At what biaxial strain in the (001) plane does the density of Pt4TeSe7 (Cm) reach 9.84 g/cm³, within 0.02 g/cm³? Calculations with rev-vdW-DF2 in VASP were used to find out. Calculations are available only at the following settings: -2.4, -1.6, -0.8 and 0 %.

At 0 %, the starting point, the result is 9.53 g/cm³. The value so far is too low. Since stretching a crystal usually lowers its density, the next setting to try is -1.6 %, which gives 9.74 g/cm³.

A straight-line estimate through the last two runs lands at about -2.36 %. Since -2.4 % is the nearest available setting, that was run next, giving 9.84 g/cm³. That is close enough to the target of 9.84 g/cm³, and the search ends.